Selecting among crystals of space group R3m by band gap

Among 11 crystals of space group R3m, one with a band gap of 0.622 eV, to within 0.070 eV, is sought. Each candidate is calculated in turn with PBEsol in CP2K 2026.2. The table lists the mean nearest-neighbour distance of each candidate from earlier calculations.

| candidate | mean nearest-neighbour distance (Å) |
|---|---|
| AlBAsN | 1.800 |
| Sc2CdO4 | 2.059 |
| TiSiC2 | 1.932 |
| Tl3AsS3 | 2.610 |
| ZrSiC2 | 1.977 |
| AgCNO | 1.491 |
| SrHfCO | 2.343 |
| CdHg3S4 | 2.555 |
| HfSiC2 | 1.967 |
| Sr2CdPt | 2.995 |
| Ge5Sn4Pb | 2.652 |

Earlier data on crystals of space group R3m show that the band gap is mostly smaller where the mean nearest-neighbour distance is larger. This holds for crystals of space group R3m and directs the search.

The first candidate is ZrSiC2, with a band gap of 0.901 eV.

The target lies below this value, so SrHfCO, at a larger mean nearest-neighbour distance of 2.343 Å, is calculated next: 0.741 eV.

A linear estimate from the last two results gives a mean nearest-neighbour distance of about 2.615 Å. Of the remaining candidates, Tl3AsS3 (2.610 Å) is closest. It yields 0.642 eV.

This crystal satisfies the target, and no further candidates are needed.